# Strain along [001] under uniaxial stress required for a target mean nearest-neighbour distance in Mg2Si (antifluorite)

Calculations with PBE in ABINIT are used to find the strain along [001] under uniaxial stress at which Mg2Si (antifluorite) has a mean nearest-neighbour distance of 2.7504 Å, within 0.0020 Å. Only the settings -1.5, 0, +1.5 and +3 % are available for runs.

A first run is made at 0 % and gives 2.7555 Å.

The value obtained so far is too high. Since stretching a crystal usually moves its atoms apart, -1.5 % was run next, and 2.7466 Å was obtained.

No setting gives a result within the tolerance. The target of 2.7504 Å lies between the results for the neighbouring settings -1.5 % and 0 %, but neither is close enough. The closest is -1.5 %, with 2.7466 Å. A straight line between the two results reaches 2.7504 Å at about -0.9 %.